Among 15 crystals of three elements, we look for a Debye temperature of 438 K with a tolerance of 20 K. The Debye temperature of each candidate is calculated with PET-OMAD-S in UPET, one at a time.

From earlier calculations, the mean nearest-neighbour distance of every candidate is already known:

| candidate | structure | mean nearest-neighbour distance (Å) |
|---|---|---|
| Ta4BC | I422 | 2.43 |
| Be2TeSe | P-4m2 | 2.30 |
| Cd6Se5S | P31m | 2.59 |
| Zn3Cd5Te8 | Cm | 2.70 |
| RbKF2 | P4/mmm | 2.74 |
| CdGeAs2 | I-42d | 2.49 |
| Al5AsP4 | Cm | 2.38 |
| HfSiS | P4/nmm | 2.58 |
| K4CdAs2 | R-3m | 2.98 |
| Sc2GaAg | P4/mmm | 2.90 |
| MgWS4 | P2/c | 2.32 |
| Rb4HgP2 | R-3m | 2.97 |
| Ca3ZnO4 | Pm-3m | 2.33 |
| Ti2VC3 | P-3m1 | 2.10 |
| ScCo2Si2 | I4/mmm | 2.35 |

Earlier results for crystals of three elements show that those with a larger mean nearest-neighbour distance mostly have a lower Debye temperature. This rule guides the choice of the next candidate. We start with ScCo2Si2, which gives 580 K. The value exceeds the target, so a crystal with a larger mean nearest-neighbour distance comes next. For HfSiS, with 2.58 Å, the result is 426 K. This matches the target of 438 K within the tolerance, so this crystal is the one we are looking for.